Using PBEsol in VASP, I look for the share of Se replaced by Te at which CaSe (rock salt) reaches a band gap of 1.728 eV, within 0.030 eV. Available settings: 0, 25, 50, 75 and 100 %. Calculations at other settings are not possible.

Starting at 75 %, I get 1.455 eV. Too low so far. I probe 50 % to see which way the value moves, and obtain 1.537 eV. The value moved the right way but stopped short, so I try 0 %, further along. It gives 1.875 eV. Drawing a straight line through the last two results puts the target near 22 %. At 25 %, the nearest setting, I obtain 1.709 eV. This meets the target within the tolerance, which ends the search after four runs.